This section searches for the pressure that gives Ge2SnAs (Pmm2) a lattice parameter c of 2.8625 Å, with a tolerance of 0.0040 Å. All runs use PBEsol, as implemented in VASP 6.6.1. Calculations are available only at 0, 2, 4 and 8 GPa.

The first run, at 0 GPa, gives 2.8904 Å. Given that pressure usually shortens the lattice parameters and that the present value is too high, the next run uses 4 GPa. Its result is 2.8405 Å. From a linear estimate through the last two points, the target lies at about 2.2 GPa. The run at the nearest available setting, 2 GPa, gives 2.8637 Å. With this result inside the tolerance, the search is complete after three runs.